Finding the biaxial strain in its plane that gives Nb2SeS3 (single layer) the wanted density of states near the Fermi level

Problem: at which biaxial strain in its plane does the density of states near the Fermi level of Nb2SeS3 (single layer) reach 1.374 states/eV per atom, to within 0.007 states/eV per atom? We answer this with GFN1-xTB calculations in tblite. Keep in mind that calculations are available only at 0, +1.2, +2.4 and +4.8 %, so the answer has to be one of these settings.

The first run, at 0 %, gives 1.344 states/eV per atom. A value that is too low at an extreme setting leaves only one direction open. Accordingly, +2.4 % was examined next, and it gave 1.411 states/eV per atom. A straight line through the last two runs reaches the target at about +1.1 %. The nearest available setting is +1.2 %, which gives 1.372 states/eV per atom. That is within the tolerance, which ends the search after three runs.